At which pressure does the minimum direct gap of BN (wurtzite) come to 8.30 eV, within 0.01 eV? We answer this with calculations using PBEsol in Quantum ESPRESSO 7.5. Calculations were possible only at 0, 2.5, 5, 7.5 and 10 GPa.

The first run, at 5 GPa, gives 8.27 eV. That is too low, and one run does not tell us which way to go, so a second run follows at 2.5 GPa. It gives 8.24 eV.

Going by a straight line through the last two runs, the target lies at about 7.5 GPa. So the next run is at 7.5 GPa, the nearest possible setting, which gives 8.30 eV. Since the result now agrees with the target within the tolerance, no further runs are needed.